For LaLuAl2O6 (P-3m1), we look for the pressure that brings the change in volume per atom to -4.766 %, allowing a deviation of 0.200 %, and we do so by running PBEsol calculations in GPAW. The calculations, however, can be carried out only at 3, 6, 9 and 12 GPa, so any answer has to come from among these settings.

Our first run is made at 6 GPa and returns -3.225 %. The value is above the target, but from one run alone we cannot tell in which direction to go. A second run at 3 GPa gives -1.681 %.

Fitting a straight line to the last two points, we expect the target at about 9.0 GPa, so the next run is at 9 GPa, the nearest available setting. It yields -4.654 %. The result therefore lies close enough to the target of -4.766 %, and we stop after three runs.